# Exercise: the volume per atom of MgAl (P2/m) as a function of the strain along [001] under uniaxial stress

Problem: at which strain along [001] under uniaxial stress does the volume per atom of MgAl (P2/m) reach 18.94 Å³, within 0.01 Å³? We answer this with LDA calculations in SIESTA. Calculations are available only at the following settings: -0.5, 0, +0.5 and +1 %.

We begin at 0 % and obtain 18.90 Å³.
So far the result is too low. We know that stretching a crystal usually gives it more volume. Following that, the next run uses +1 % and yields 18.98 Å³.
From a linear estimate based on the last two results, the target lies near +0.50 %. At +0.5 %, the closest setting, the result is 18.94 Å³.
We have reached the target of 18.94 Å³ within the tolerance, so we stop.

Each run described so far appears in the following table, in order of execution.

```
strain (%)  volume per atom (Å³)
0                          18.90
1                          18.98
0.5                        18.94
```